I want to find the biaxial strain in the (001) plane at which the density of ScN (rock salt) reaches 4.13 g/cm³, within 0.02 g/cm³, using TPSS calculations in VASP 6.6.1. Runs are possible at -3, -1.5, 0, +1.5 and +3 % and at no other setting.

First setting tried: −3 %. Result: 4.46 g/cm³.

So far the result is too high. I know that stretching a crystal usually lowers its density, so the next setting to try was 0 %. It gave 4.26 g/cm³.

The last two runs, joined by a straight line, point to about +1.9 %. The closest I can take is +1.5 %, which gives 4.17 g/cm³.

Right direction, not far enough. Next is +3 %, further on, which gives 4.07 g/cm³.

No setting hits the target. +1.5 % and +3 % are neighbours, and 4.13 g/cm³ lies between their results, but neither is within tolerance. The closest is +1.5 % with 4.17 g/cm³. A straight line between the two reaches 4.13 g/cm³ at about +2.1 %.